**Target mean nearest-neighbour distance within crystals of space group I4/mcm that contain lead**

Which of 8 crystals of space group I4/mcm that contain lead has a mean nearest-neighbour distance of 2.8831 Å within 0.0070 Å? Mean nearest-neighbour distance is calculated one candidate at a time with PET-OMat-S in UPET.

Each candidate with its mean atomic mass, known beforehand:

```
candidate,mean atomic mass (u)
BePbS2,70.08
CdPbS2,95.93
ZnPbSe2,107.63
CoPb2,157.78
CdPbSe2,119.39
HgPbSe2,141.43
HgPbS2,117.98
MgPbSe2,97.36
```

Among crystals of space group I4/mcm that contain lead, those with a higher mean atomic mass have mostly had a larger mean nearest-neighbour distance in earlier results, which guides the search.

For HgPbS2, the first candidate, mean nearest-neighbour distance is 2.7713 Å.

Since the result falls short, the next pick has a higher mean atomic mass: HgPbSe2 at 141.43 u, yielding 2.8868 Å.

This crystal is the one looked for, and the search ends here.